# Screening tin-doped crystals for a given value of change in volume per atom

This section searches 12 tin-doped crystals for one whose change in volume per atom is -0.58 %, within 0.10 %. Each candidate is calculated in turn with HISS in the unnamed code.

For each candidate, the distance to the site's neighbours is already known from earlier calculations and is given below.

```json
[
  {"candidate": "SiGe9", "crystal structure": "I-4", "defect": "Sn-doped, cell of 40 atoms", "mean distance to neighbours (Å)": 2.57},
  {"candidate": "SrAgBiSe3", "crystal structure": "P2_1/m", "defect": "Sn-doped, cell of 24 atoms", "mean distance to neighbours (Å)": 2.88},
  {"candidate": "Ti2SbP", "crystal structure": "P6_3/mmc", "defect": "Sn-doped, cell of 32 atoms", "mean distance to neighbours (Å)": 2.81},
  {"candidate": "YAlO3", "crystal structure": "Pnma", "defect": "Sn-doped, cell of 40 atoms", "mean distance to neighbours (Å)": 2.13},
  {"candidate": "ZnS", "crystal structure": "P6_3mc", "defect": "Sn-doped, cell of 32 atoms", "mean distance to neighbours (Å)": 2.68},
  {"candidate": "Ba2MgGa7", "crystal structure": "P-4m2", "defect": "Sn-doped, cell of 40 atoms", "mean distance to neighbours (Å)": 2.76},
  {"candidate": "ZnGeAs2", "crystal structure": "I-42d", "defect": "Sn-doped, cell of 32 atoms", "mean distance to neighbours (Å)": 2.57},
  {"candidate": "BaSi2", "crystal structure": "P4_332", "defect": "Sn-doped, cell of 48 atoms", "mean distance to neighbours (Å)": 2.64},
  {"candidate": "FeCo2Si", "crystal structure": "Heusler", "defect": "Sn-doped, cell of 32 atoms", "mean distance to neighbours (Å)": 2.52},
  {"candidate": "BeAg2SiS4", "crystal structure": "I-4", "defect": "Sn-doped, cell of 40 atoms", "mean distance to neighbours (Å)": 2.37},
  {"candidate": "Pt2Si", "crystal structure": "I4/mmm", "defect": "Sn-doped, cell of 24 atoms", "mean distance to neighbours (Å)": 2.75},
  {"candidate": "MnAl2Si", "crystal structure": "P6_3/mmc", "defect": "Sn-doped, cell of 32 atoms", "mean distance to neighbours (Å)": 2.72}
]
```

Since earlier results for tin-doped crystals show that those with a larger distance to the site's neighbours mostly have a smaller change in volume per atom, the distance to the site's neighbours of each candidate offered a guide to where its change in volume per atom would lie.

For the first candidate, Sn-doped BaSi2, the calculated change in volume per atom is 1.31 %. This is too high, so a crystal with a larger distance to the site's neighbours is next: Sn-doped SrAgBiSe3, whose distance to the site's neighbours is 2.88 Å. It gives -0.61 %. With this, the search has found the crystal it was looking for after two runs.